## Effect of biaxial strain in the (10-10) plane on the minimum direct gap of InGaZnO4 (R3m)

Target: a minimum direct gap of 2.974 eV for InGaZnO4 (R3m), within 0.007 eV. Setting varied: biaxial strain in the (10-10) plane. Method: HSE06 in VASP. Before these calculations, all structures had been relaxed with r2SCAN. Values are available at -1, -0.5, 0, +0.5 and +1 %. Other settings have no entries.

The first run, at -1 %, gives 2.994 eV. The first result, from an end setting, was too high. Settings on one side are all that is left. We try 0 % next. The result is 2.959 eV.

A linear estimate places the target at about -0.43 %. So the next run is at -0.5 %, which gives 2.977 eV. The result is within the tolerance, so no further run is needed.